Here is our question. Which of 12 crystals of four elements has a band gap of 4.15 eV, within 0.20 eV? We calculate the band gap for one candidate at a time, using HSE06@PBE in GPAW 26.7.0. Before these calculations, the structures were relaxed. The method used for that step was PBE.

Here are the candidates with their mean atomic mass. These values are known in advance.

| candidate | structure | mean atomic mass (u) |
|---|---|---|
| Sn3PO4F3 | R3 | 46.2 |
| KYSn2O6 | P4/mmm | 46.1 |
| RbAgC2N2 | R-3 | 40.9 |
| GaInAsP | P-4m2 | 72.6 |
| Cs2RbSn3I9 | P-3m1 | 123.3 |
| SiGe2Sn3O12 | P2 | 40.1 |
| Zn2GeP2I2 | C2 | 74.2 |
| ZnCdPb4O6 | Cm | 91.9 |
| Li6Se2ICl | P4/mmm | 36.2 |
| AuSn2AsO6 | Pmm2 | 60.5 |
| HfSi2SnO8 | I-4m2 | 40.1 |
| Cs2RbYF6 | Fm-3m | 55.4 |

Earlier results for crystals of four elements show a trend. Those with a higher mean atomic mass mostly have a smaller band gap. We use this to guide our choice.

The first candidate is AuSn2AsO6. Its band gap comes out as 1.35 eV. The result is below what we want. We turn to SiGe2Sn3O12, which has a lower mean atomic mass of 40.1 u. Its calculation gives 4.11 eV. This crystal is the one we wanted. The search ends after two runs.